### Tuning Mg4SiGe (P4/mmm) to a target uniaxial stress by way of the strain along [100] under uniaxial stress

Target: a uniaxial stress of -1.62 GPa for Mg4SiGe (P4/mmm), within 0.30 GPa, to be reached by adjusting the strain along [100] under uniaxial stress. Runs use PBE in VASP 6.6.1. Possible settings: -3, -1.5, +1.5 and +3 % only.

Run one is at +1.5 % and gives 1.51 GPa. Current result too high, and more stretching needs more tensile stress, so the search moves to -3 %. Result: -3.06 GPa. Following a straight line through the last two runs, about -1.6 % should hit the target. At -1.5 %, the nearest setting available, the result is -1.53 GPa. This is within the tolerance, so the search ends.